# Finding a crystal with a wanted band gap among crystals of space group I-4m2

This search goes through 11 crystals of space group I-4m2 looking for a band gap of 0.809 eV within 0.070 eV. The band gap of each candidate comes from a separate r2SCAN+rVV10 calculation in VASP 6.6.1. The structures used here were relaxed beforehand with r2SCAN. Each candidate's mean atomic mass is available from the outset and is listed below.

| candidate | mean atomic mass (u) |
|---|---|
| ScAl2In2N5 | 39.9 |
| Cd4HgSe5 | 104.5 |
| AlIn2SbAs2 | 88.0 |
| NaTlTe2 | 120.6 |
| Mg2Zn2CdTe5 | 93.0 |
| AlB2P3 | 23.6 |
| GeSb2Te4 | 118.1 |
| AlGa4P5 | 46.1 |
| GeSb2Se4 | 90.3 |
| InSb | 118.3 |
| GeSb2S4 | 63.5 |

Among crystals of space group I-4m2, a higher mean atomic mass has mostly gone with a smaller band gap in earlier results, and the search uses this to choose candidates.

To begin, we calculate GeSb2Te4 and obtain 0.000 eV.

The result is below the target. Next is AlIn2SbAs2, whose mean atomic mass is lower at 88.0 u, and it comes out at 0.428 eV.

The last two results, joined by a straight line, point to a mean atomic mass near 61.2 u. Running GeSb2S4, whose mean atomic mass of 63.5 u is the nearest among those left, gives 0.000 eV.

For GeSb2S4, the value went the wrong way despite the rule of thumb. The mean atomic mass does not tell the whole story. Since we fell short, the next choice is AlB2P3, with a lower mean atomic mass of 23.6 u. Its result is 0.844 eV.

This is the crystal we were looking for, and the search ends here.